For Al2Cu2SbPCl2 (C2), the biaxial strain in the (100) plane was sought at which the density equalled 3.288 g/cm³ to within 0.005 g/cm³. The density was calculated with PBE using VASP 6.6.1. Only the settings -1.6, -0.8, 0, +0.8 and +1.6 % were accessible to the calculations.

The first run, at 0 %, gave 3.236 g/cm³.
The current value was too low, and because stretching a crystal usually lowers its density, the search turned to the side this implied. At -1.6 % the result was 3.287 g/cm³.
This met the target of 3.288 g/cm³ within the tolerance, and no further runs were made.